Among 11 crystals of space group C2, one with an effective electron mass of 0.607 mₑ, within 0.020 mₑ, is sought. Each candidate gets a separate PBE calculation in GPAW.

From earlier calculations, the candidates have the following band gaps:

\begin{tabular}{lr}
\hline
candidate & band gap (eV) \\
\hline
ZnHg2S3 & 1.581 \\
CdSi2SnO7 & 2.615 \\
SrZrAl6O12 & 3.217 \\
Al2Ga3In3P8 & 1.386 \\
Si2SeS3 & 2.833 \\
Li2Al2TeSe3 & 2.635 \\
GePb2O6 & 0.333 \\
Mg2Ge2AsP3 & 1.319 \\
In2CdTe2Se2 & 0.718 \\
MgHg3Ge2Se8 & 0.562 \\
SiGe2SnO8 & 2.865 \\
\hline
\end{tabular}

Earlier results for crystals of space group C2 show that a larger band gap mostly goes with a larger effective electron mass. This guides the choice.

The first candidate is SrZrAl6O12, with an effective electron mass of 1.826 mₑ. The value exceeds the target, which points to a smaller band gap. MgHg3Ge2Se8, with 0.562 eV, gives 0.087 mₑ. By a linear estimate from the last two results, the target lies near a band gap of 1.356 eV. The closest candidate left is Al2Ga3In3P8 (1.386 eV), which yields 0.117 mₑ. A larger band gap should raise the result, so Li2Al2TeSe3 (2.635 eV) follows and gives 0.295 mₑ. Below the target. Next is SiGe2SnO8, whose band gap is larger at 2.865 eV, giving 0.570 mₑ. The search closes here. From the results and the rule used to pick candidates, the wanted band gap lies between 2.865 eV and 3.217 eV, and none of the untried crystals has a value in that range. Closest so far: SiGe2SnO8, with 0.570 mₑ.